Finding a target lattice parameter b among crystals of space group Pmc2_1 that contain germanium

Finding which of the 12 crystals of space group Pmc2_1 that contain germanium has a lattice parameter b of 5.602 Å, within 0.040 Å, meant calculating the candidates one after the other, which I did with MACE-MPA-0 in MACE. The mean atomic mass, which did not need calculating, is given for each candidate in the table below.

\begin{tabular}{lr}
\hline
candidate & mean atomic mass (u) \\
\hline
Ni2SiGe & 54.5 \\
SiGe & 50.4 \\
CoNiSiGe & 54.6 \\
ScNbSiGe & 59.6 \\
NiPtSiGe & 88.6 \\
NiPdGe2 & 77.6 \\
PtIrGe2 & 133.1 \\
ZnCdGeO4 & 44.9 \\
ZrGeO4 & 38.0 \\
PtRuSiGe & 99.2 \\
CoPtSiGe & 88.7 \\
NiRuGe2 & 76.3 \\
\hline
\end{tabular}

In earlier results for crystals of space group Pmc2_1 that contain germanium, the ones with a higher mean atomic mass mostly have a larger lattice parameter b too, so I picked candidates with that in mind.

The first candidate was PtRuSiGe, with a lattice parameter b of 6.312 Å.

This was too high, which called for a lower mean atomic mass. I chose SiGe at 50.4 u, and the result was 5.584 Å.

That matches 5.602 Å, so this crystal is the one the search was after.